This search looks for the strain along [001] under uniaxial stress that brings the transverse strain of Si2N2O (Cmc2_1) to -0.137 % within 0.010 %, using UPET with PET-OMAD-S+D3(BJ). Only the following settings are available for runs: -1, -0.5, +0.5 and +1 %.

The first run, at -0.5 %, gives 0.064 %. The current result is too high. It is known that a crystal that is stretched in one direction usually shrinks across it, so the search continues with +1 %. This gives -0.138 %. That is close enough to -0.137 %, and the search ends after two runs. An interpolation between the calculated points puts exactly -0.137 % at around +0.993 %.